# Looking through cadmium-doped crystals that contain aluminium for a set change in volume per atom

Among 14 cadmium-doped crystals that contain aluminium, we look for a change in volume per atom of 1.118 %, within 0.070 %. Calculations with PBE in VASP 6.6.1 handle one candidate at a time.

Each candidate's distance to the site's neighbours is already known from past calculations. The table gathers them in one place.

```
candidate,crystal structure,defect,mean distance to neighbours (Å)
AlN,zinc blende,"Cd-doped, cell of 54 atoms",2.170
Al2AsP,Cm,"Cd-doped, cell of 36 atoms",2.605
Al3Pt2,P-3m1,"Cd-doped, cell of 30 atoms",2.728
Al2Ga2AsN3,P3m1,"Cd-doped, cell of 32 atoms",2.230
Sc2Al2InN5,R-3m,"Cd-doped, cell of 40 atoms",2.283
Ti6Al16Pt7,Fm-3m,"Cd-doped, cell of 29 atoms",2.852
AlGa3In2N6,P3m1,"Cd-doped, cell of 48 atoms",2.227
AlGa,Aem2,"Cd-doped, cell of 32 atoms",2.822
Al3GaO6,R-3,"Cd-doped, cell of 40 atoms",2.197
AlGa2In2As5,R3m,"Cd-doped, cell of 40 atoms",2.643
AlGa2PN2,Cm,"Cd-doped, cell of 24 atoms",2.331
ZrAl3,I4/mmm,"Cd-doped, cell of 32 atoms",2.960
Al2O3,R-3c,"Cd-doped, cell of 40 atoms",2.191
Al3Ga2SbAs4,R3m,"Cd-doped, cell of 30 atoms",2.638
```

For cadmium-doped crystals that contain aluminium, the distance to the site's neighbours and the change in volume per atom tend to move in opposite directions. Earlier results show that a larger distance to the site's neighbours mostly means a smaller change in volume per atom. The search follows that hint.

The search opens with Cd-doped Ti6Al16Pt7. Its change in volume per atom is 1.782 %. The result is too high. The next pick is Cd-doped ZrAl3, with a larger distance to the site's neighbours of 2.960 Å. It returns 1.161 %. The result for Cd-doped ZrAl3 is 1.161 %, which meets the target of 1.118 %. The search needed two runs.